The aim is to find the pressure at which InCuH2O2 (P-4m2) has a lattice parameter a of 4.70 Å to within 0.01 Å, using PBE in GPAW 26.7.0. Calculations can only be run at the following settings: 0, 2, 4, 6 and 8 GPa.

The first run, at 6 GPa, gives 4.74 Å.

Because pressure usually shortens the lattice parameters, a result that is too high calls for a move towards 8 GPa. That run gives 4.71 Å.

With 4.71 Å at 8 GPa, the target of 4.70 Å is met after two runs.